This entry searches for the share of C replaced by N at which the volume per atom of NbC (rock salt) is 11.03 Å³, allowing 0.02 Å³. PBE calculations in VASP 6.6.1 supply the values. Runs are possible only at the following settings: 0, 25, 50, 75 and 100 %.

At 0 % the result is 11.26 Å³. The starting point was the extreme setting, and the value it produced was too high. Because no setting lies further out, the remaining candidates are all on one side. Running 50 % gives 11.02 Å³. That is close enough to the target of 11.03 Å³, and the search stops after two runs. Between the runs, an interpolation puts the exact value of 11.03 Å³ at about 47.9 %.